At what pressure does the volume per atom of HfN (rock salt) reach 10.96 Å³, within 0.03 Å³? Calculations with LDA in VASP 6.6.1 answer this. Only 0, 5, 10 and 20 GPa are open to calculation.

A first calculation at 10 GPa gives 10.78 Å³.

The result is too low, and pressure lowers the volume per atom. So 5 GPa is the next setting. It yields 10.94 Å³.

This meets the target, 10.96 Å³, within the tolerance. The search took two runs.